Biaxial strain in the (001) plane required for a target volume per atom in Ga2AsP (P-4m2)

The biaxial strain in the (001) plane that brings the volume per atom of Ga2AsP (P-4m2) to 21.43 Å³ ± 0.02 Å³ is sought, using r2SCAN+rVV10 in VASP. Permitted settings for the runs are -0.5, 0, +0.5 and +1 %. Intermediate values are not available.

At −0.5 %, the result is 21.19 Å³.

Stretching a crystal usually gives it more volume. As the value is too low, +0.5 % is the next setting to try. It gives 21.42 Å³. The target is met within the tolerance, which ends the search.